The question addressed here is at which biaxial strain in the (0001) plane the density of NbWSeS3 (P3m1) reaches 6.83 g/cm³, within 0.02 g/cm³, and it is answered by PBE+D3(BJ) calculations in VASP 6.6.1. Calculations are available only at -2, -1, 0, +1 and +2 %, so the answer can be given only in terms of these settings.

The first setting tried is 0 %, which gives 6.72 g/cm³. The value obtained so far is too low, and since stretching a crystal usually lowers its density, the next run was placed at −2 %, which gave 6.94 g/cm³. A linear estimate from the two latest runs gives about −1.0 % for the target, and the nearest available setting, −1 %, produces 6.83 g/cm³. This falls within the tolerance around the target of 6.83 g/cm³, so the search closes after three runs.